For Ba3BiN (Pm-3m), what share of Ba replaced by Ca gives a maximum zone-centre vibration frequency of 260.24 cm⁻¹ within 10.00 cm⁻¹? Calculations with PET-OMAD-S, done in UPET 0.3.1, will tell us. Keep in mind that the search is limited to the settings 0, 33.3, 66.7 and 100 %, because runs can only be carried out at these.

The first run, at 100 %, gives 312.16 cm⁻¹. We started at the edge of the range of settings. That result was too high, which left only the settings on one side as candidates. Of these, 66.7 % came next, with a result of 261.42 cm⁻¹. This result meets the target within the tolerance, so we stopped the search at this point.